Sought among 12 crystals of the CsCl type: a density of 14.3 g/cm³, within 0.3 g/cm³. Candidates are calculated one at a time with RPBE in SIESTA.

Each candidate with its mean atomic mass, known beforehand:

| candidate | mean atomic mass (u) |
|---|---|
| HfCu | 121.0 |
| NbCu | 78.2 |
| TaCu | 122.2 |
| WMo | 139.9 |
| FeCo | 57.4 |
| ScPt | 120.0 |
| ScCu | 54.3 |
| AlIr | 109.6 |
| ScCd | 78.7 |
| TiRu | 74.5 |
| FePt | 125.5 |
| ScAg | 76.4 |

Earlier results for crystals of the CsCl type show that a higher mean atomic mass mostly goes with a higher density. This guides the choice of candidates. The first candidate, HfCu, gives 11.6 g/cm³. Below the target, so a higher mean atomic mass is tried next. WMo, at 139.9 u, gives 14.3 g/cm³. Match found after two runs: this crystal meets 14.3 g/cm³ within tolerance.